### Adjusting the pressure to reach a target mean nearest-neighbour distance in Li4GaBSb2 (R-3m)

A value of the pressure is looked for at which the mean nearest-neighbour distance of Li4GaBSb2 (R-3m) lies within 0.005 Å of 2.650 Å. The calculations are done in the unnamed plane-wave code with PBE. Calculations can be run only at the following settings: 0, 1.5, 3 and 6 GPa.

The first run is made at 1.5 GPa, and a value of 2.675 Å is obtained. A value that is too high has been obtained. As pressure usually brings the atoms closer together, the next run is made at 6 GPa. This run yields 2.604 Å. By a linear estimate through the last two points, about 3.1 GPa would be needed. The run is therefore made at 3 GPa, the nearest available setting, and gives 2.648 Å. This is within the tolerance, so the search is complete.